Following the volume per atom of Al4CuRu (P4/nmm) as the biaxial strain in the (001) plane changes, up to the target value

The question here is at which biaxial strain in the (001) plane the volume per atom of Al4CuRu (P4/nmm) reaches 16.501 Å³, within 0.030 Å³, and we answer it with PBE calculations in the unnamed plane-wave code. Now, runs can be done at -2, -1, 0, +1 and +2 %, but not at any other setting.

Beginning at 0 %, the result is 16.579 Å³. What we have so far is too high. Physics helps here: stretching a crystal usually gives it more volume. Following that, the next setting is -2 %, and it gives 16.344 Å³. Following a straight line through the last two results lands us near -0.7 %. Running at the closest setting, -1 %, we get 16.438 Å³. The target of 16.501 Å³ lies between the results for the neighbouring settings -1 % and 0 %, and since there is nothing available between them and neither result is within the tolerance, no setting meets the target. The closest is -1 %, with 16.438 Å³. A straight line between the two would hit the target at about -0.6 %.